## Tuning the mean nearest-neighbour distance of Re2WSe3S3 (single layer) by biaxial strain in its plane

For Re2WSe3S3 (single layer), the biaxial strain in its plane is varied until the mean nearest-neighbour distance comes to 2.4112 Å within 0.0008 Å. Method: PBEsol, program: VASP. Runs are possible only at the following settings: -2, -1, 0, +1 and +2 %.

A first run at 0 % gives 2.4180 Å.
Because stretching a crystal usually moves its atoms apart, and the value obtained so far is too high, the search was moved to -2 %. This run gave 2.4110 Å.
This meets the target of 2.4112 Å within the tolerance. No further runs were made.
For exactly 2.4112 Å, interpolation between runs gives about -1.94 %.